At which biaxial strain in the (10-10) plane does the in-plane stress of LiMg (WC type) reach 0.47 GPa, within 0.06 GPa? Calculations with CHGNet 0.3.0 in the chgnet package answer this. The available settings are limited to -1.5, -0.75, +0.75 and +1.5 %.

The run at -1.5 % comes first and gives -0.66 GPa.

It is known that more stretching needs more tensile stress. The value so far being too low, +0.75 % was chosen next and gave 0.24 GPa.

A straight line through the last two runs reaches the target at about +1.32 %. The nearest available setting, +1.5 %, gives 0.50 GPa.

This meets the target of 0.47 GPa within the tolerance, and the search stops after three runs.